This section determines the strain along [100] under uniaxial stress that brings the mean nearest-neighbour distance of SiGe5 (Imm2) to 2.409 Å within 0.001 Å. The calculations use PBEsol in GPAW. The setting must come from the list -3, -2, -1 and 0 %, as these are the only values at which a run is possible.

We start the search at -1 %, which gives 2.420 Å. The value so far is too high. Since stretching a crystal usually moves its atoms apart, the next run moves to -2 %, which gives 2.415 Å. A straight line through the two latest runs meets the target near -3.2 %. The closest setting on offer is -3 %. It returns 2.409 Å. This meets the target 2.409 Å within the tolerance and ends the search after three runs.